**Screening of crystals that contain vanadium by density**

Which of 12 crystals that contain vanadium has a density of 6.02 g/cm³, within 0.20 g/cm³? The density is calculated with PBEsol in GPAW, one candidate at a time.

For every candidate the mean atomic mass is known beforehand. It is given below.

```
candidate,structure,mean atomic mass (u)
TiTa2VSi4,Pmm2,71.6
TiVGe,P-62m,57.1
ZrTi3V2N6,Pmm2,35.1
VAg3,Cu3Au type,93.6
Ta2V,I4/mmm,137.6
VMnInB2,C2/m,48.5
VRuSi,half-Heusler,60.0
Ta2VC3,P-6,74.8
LaVO3,R-3c,47.6
V6CN2,P312,38.4
Hf3VO8,P-4m2,59.5
HfV3Si4,Pm,55.5
```

Among crystals that contain vanadium, earlier results indicate that a higher mean atomic mass mostly goes with a higher density. The choice of candidates was guided by this.

Starting with Ta2V, a density of 14.11 g/cm³ is obtained.

This is too high, so a crystal with a lower mean atomic mass is taken next: LaVO3, with 47.6 u. It gives 6.71 g/cm³.

The target corresponds, by a straight line through the two latest results, to a mean atomic mass of about 39.2 u. V6CN2 is closest at 38.4 u. It gives 6.14 g/cm³.

This result meets the target of 6.02 g/cm³, so the crystal sought has been found, after three runs.